Which of the crystals that contain oxygen has the wanted elastic constant C33

The task is to find, among 12 crystals that contain oxygen, one with an elastic constant C33 of 583.1 GPa, give or take 10.0 GPa. Each candidate is calculated in turn with PBEsol in VASP.

Earlier calculations already give the volume per atom of each candidate. The table below lists them.

| candidate | volume per atom (Å³) |
|---|---|
| KLuSn2O6 (P4/mmm) | 12.889 |
| Na2SnTeO6 (R-3) | 11.723 |
| Na2TeO3 (P-3) | 15.033 |
| Rb2HgO2 (I4/mmm) | 24.085 |
| LaNbSiGeO8 (I-4m2) | 12.279 |
| SrCuO2 (P4/mmm) | 13.015 |
| Mg6TeSeO12 (R-3) | 10.718 |
| Sr2TiSnO6 (P4/mmm) | 12.639 |
| Hf2SiSnO8 (I-4m2) | 11.830 |
| BSbO4 (I4_1/amd) | 9.076 |
| BaSr2Ti3O9 (P-3m1) | 12.067 |
| Mg2GeO4 (P-3m1) | 11.009 |

Past calculations on crystals that contain oxygen point to a trend. A larger volume per atom mostly comes with a lower elastic constant C33. This guides the choice of candidates. The first candidate is KLuSn2O6. Its elastic constant C33 comes out at 330.9 GPa. The result falls short. We turn to a crystal with a smaller volume per atom: BSbO4, at 9.076 Å³. Its result is 588.2 GPa. This crystal is the one the search was looking for.